## Biaxial strain in the (0001) plane as a means of setting the density of MnSe (R-3m)

This study seeks the biaxial strain in the (0001) plane that brings the density of MnSe (R-3m) to 5.553 g/cm³, within 0.010 g/cm³, by means of PBE calculations with GPAW. The set of settings at which runs were possible comprises -2, -1, 0, +1 and +2 % and no others.

The search starts at 0 % and returns 5.670 g/cm³. The current value is too high. As stretching a crystal usually lowers its density, the appropriate next setting is +1 %, for which the calculation returned 5.609 g/cm³. The straight line through the preceding two runs meets the target at roughly +1.9 %. At the nearest available setting, +2 %, the result is 5.549 g/cm³. This meets the target: at +2 %, the value is 5.549 g/cm³, after three runs in total.